The question is which biaxial strain in the (0001) plane brings the minimum direct gap of Si3N4 (P31c) to 4.576 eV, within 0.020 eV. Calculations with PBE+D3(BJ) in CP2K 2026.2 answer it. Geometry relaxation was done separately, with PBE. The available settings are limited to -1, -0.5, 0, +0.5 and +1 %.

The first run, at 0 %, gives 4.776 eV. The value is too high, and one run does not show the direction. A second run at +1 % gives 4.570 eV. This is within tolerance. The search ends. The interpolated setting for exactly 4.576 eV is about +0.971 %.